# Search among crystals that contain tellurium for a target formation energy

Starting from 12 crystals that contain tellurium, candidates were calculated one by one with HSE06 in VASP 6.6.1 to find one with a formation energy of -0.45 eV/atom, within 0.02 eV/atom.

The mean atomic mass was available for all candidates before the search and is shown in the following table.

```
candidate           mean atomic mass (u)
MgHg2PbTe4 (R3m)                  142.89
MgZnCd2Te4 (Pm)                   103.11
AlGaTeS2 (Imm2)                    57.69
Cu2HgSnTe4 (Ama2)                 119.60
ZnHg3TeSe2S (Amm2)                123.09
HgPbTe2 (P-4m2)                   165.75
ZnInAgTe3 (Cm)                    111.81
Zn4BeTe2Se3 (Imm2)                 76.26
In2Cu2TeS3 (C2)                    72.56
NaAlCd2Te4 (I-42m)                 98.15
Ga2TeSe2 (P1)                      85.00
Zn2AlCuTe4 (Aem2)                  91.46
```

Earlier results for crystals that contain tellurium showed that those with a higher mean atomic mass mostly had a higher formation energy. This guided the choice of candidates.

First, Ga2TeSe2 was calculated, giving -0.60 eV/atom. The value fell short of the target, so the search moved to a higher mean atomic mass, taking ZnInAgTe3 (111.81 u). It gave -0.47 eV/atom. This crystal satisfied the target within the tolerance, and no further candidates were checked.